We look for a crystal with a defect formation energy of -0.854 eV, within 0.200 eV, among 11 germanium vacancies in crystals that contain carbon, calculating one candidate after another with r2SCAN in VASP 6.6.1. The outward shift of the neighbours of every candidate is known from earlier calculations and is listed here.

```
candidate  crystal structure                                                defect  mean outward shift of neighbours (Å)
Ge2Sn5C3                P3m1            Ge vacancy (site 1 of 2), cell of 29 atoms                                -0.364
Ge3C                   P-6m2            Ge vacancy (site 3 of 3), cell of 31 atoms                                -0.443
Si3GeSnC3                 Cm                          Ge vacancy, cell of 31 atoms                                -0.178
Si2GeSnC2                 Cm                          Ge vacancy, cell of 35 atoms                                -0.207
SiGe2C                 P-4m2                          Ge vacancy, cell of 31 atoms                                -0.092
Ge2PbC3                 P3m1            Ge vacancy (site 2 of 2), cell of 23 atoms                                 0.110
Ge7C                   P-43m           Ge vacancy (next to 4 Ge), cell of 31 atoms                                -0.348
Si4GeC3                 Amm2                          Ge vacancy, cell of 31 atoms                                -0.256
MgGeCS                  Pmm2                          Ge vacancy, cell of 31 atoms                                 0.325
Si2Ge3C                 P3m1  Ge vacancy (next to 3 Ge and 1 Si), cell of 23 atoms                                -0.193
Ti4AlGeC2              P-6m2                          Ge vacancy, cell of 31 atoms                                -0.003
```

Looking at earlier results for germanium vacancies in crystals that contain carbon, a larger outward shift of the neighbours generally comes with a higher defect formation energy. This trend, limited to germanium vacancies in crystals that contain carbon, shapes the search.

Beginning with the Ge vacancy in Si3GeSnC3, we obtain a defect formation energy of 1.863 eV. That is too high, so the next candidate should have a smaller outward shift of the neighbours: the Ge vacancy in Ge2Sn5C3, with -0.364 Å. It gives -0.858 eV. This crystal is the one the search set out to find.